Among 11 crystals that contain niobium, one with a formation energy of -0.196 eV/atom is sought. The tolerance is 0.040 eV/atom. Candidates are calculated one after another with PW91 in VASP. The mean nearest-neighbour distance of each candidate is known from earlier calculations. The table lists these values.

```
candidate,mean nearest-neighbour distance (Å)
TaNbCN (P-6),2.116
Ta2NbN3 (P-6),2.092
TiNbPb2O6 (P4/mmm),2.153
Nb2Al (P6_3/mmc),2.715
NbAl2Ru3 (P-3m1),2.626
Nb3Al (Pm-3n),2.674
ScNbFe2Mo2 (Imm2),2.637
Ti3Nb3Al2C4 (P-3m1),2.268
NbN (zinc blende),2.063
Nb6AlIr (Pm-3),2.656
NbAlCo2 (P4/mmm),2.580
```

For crystals that contain niobium, earlier results link mean nearest-neighbour distance and formation energy. A higher value of one mostly comes with a higher value of the other. The choice of candidates follows this.

1. NbN is calculated first. It gives -0.697 eV/atom.
2. The value is below the target. The next candidate should have a larger mean nearest-neighbour distance. Ti3Nb3Al2C4 has 2.268 Å, and it gives -0.759 eV/atom.
3. The result for Ti3Nb3Al2C4 moved away from the target, against the rule of thumb. So the mean nearest-neighbour distance is not all that counts. The search goes on. We need to go up, so we try a larger mean nearest-neighbour distance: NbAlCo2 at 2.580 Å, which gives -0.325 eV/atom.
4. A straight line through the last two results puts the target at a mean nearest-neighbour distance of about 2.673 Å. Among the remaining candidates, Nb3Al comes nearest, at 2.674 Å. It gives -0.189 eV/atom.

The target of -0.196 eV/atom is reached within the tolerance. This crystal is the answer, found after four runs.